### A surface energy to order: choosing from films with (111) faces

My aim was a crystal with a surface energy of 0.50 J/m², within 0.08 J/m², chosen from 9 films with (111) faces. I calculated each candidate's surface energy in turn with MACE-MPA-0 in MACE.

I started from earlier calculations, which provide the mean nearest-neighbour distance of every candidate, as listed below.

| candidate | crystal structure | film | mean nearest-neighbour distance (Å) |
|---|---|---|---|
| ScIn3(111) | Cu3Au type | 5.1 Å | 3.12 |
| AuPt3(111) | Cu3Au type | 4.6 Å | 2.78 |
| Ni(111) | fcc | 4.0 Å | 2.45 |
| Rh(111) | fcc | 10.9 Å | 2.71 |
| Mg3Cd(111) | Cu3Au type | 12.7 Å | 3.14 |
| Cs2TeI6(111) | Fm-3m | 20.1 Å | 3.25 |
| Cs2SnCl6(111) | Fm-3m | 12.4 Å | 2.75 |
| FeNi3(111) | Cu3Au type | 4.0 Å | 2.44 |
| Fe(111) | bcc | 6.5 Å | 2.41 |

To pick the next candidate, I leaned on a pattern seen in earlier results for films with (111) faces: where the mean nearest-neighbour distance is larger, the surface energy is mostly lower.

First up is Fe(111), with a surface energy of 2.71 J/m². That is too high, so next comes a crystal with a larger mean nearest-neighbour distance: Mg3Cd(111), with 3.14 Å. It gives 0.53 J/m². This crystal fits the target of 0.50 J/m², and I stopped there after two runs.